**Progress on screening crystals of three elements by minimum direct gap**

We have 11 crystals of three elements and want one whose minimum direct gap is 1.822 eV, give or take 0.100 eV. The minimum direct gap is calculated with PBE in CP2K 2026.2, one candidate at a time.

Here is the mean nearest-neighbour distance of every candidate, as found in earlier calculations.

\begin{tabular}{lr}
\hline
candidate & mean nearest-neighbour distance (Å) \\
\hline
SrZn2As2 (P-3m1) & 2.69 \\
ZrTiS4 (P4/nbm) & 2.40 \\
Ge2Se3S (C2) & 2.34 \\
ZrHfO4 (P2\_1) & 2.08 \\
KLiO (I4/mmm) & 2.11 \\
CuSbS2 (C2/c) & 2.34 \\
LiTaF3 (R-3) & 1.98 \\
SnSiO4 (Imm2) & 1.71 \\
ScGaO3 (Cm) & 1.95 \\
MgSiO3 (Ibam) & 1.70 \\
Si4SnC5 (I-4m2) & 1.93 \\
\hline
\end{tabular}

Among crystals of three elements, a larger mean nearest-neighbour distance has mostly gone with a smaller minimum direct gap in earlier results, so that is our guide here.

The search opens with MgSiO3. Its minimum direct gap is 4.630 eV. To bring the value down to the target, we chose a crystal with a larger mean nearest-neighbour distance, namely Ge2Se3S at 2.34 Å. The result is 1.767 eV. This crystal meets the target of 1.822 eV, which completes the search.